To find the share of Zr replaced by Sn that gives Zr3HfO8 (C2/m) a formation energy of -2.1039 eV/atom (within 0.0600 eV/atom), I ran SevenNet 0.13.0 with SevenNet-l3i5 at several settings. The calculations can only be done at 0, 33.3, 66.7 and 100 %, so those are the values to pick from.

At 33.3 %, the result was -2.9272 eV/atom.

That was below the target, and one run can't show the direction. A second run at 0 % gave -3.3522 eV/atom.

A linear estimate from the last two runs puts the target near 98 %. I used 100 %, the closest setting available. The result was -2.1031 eV/atom.

This lies within the tolerance of the target. The search took three runs.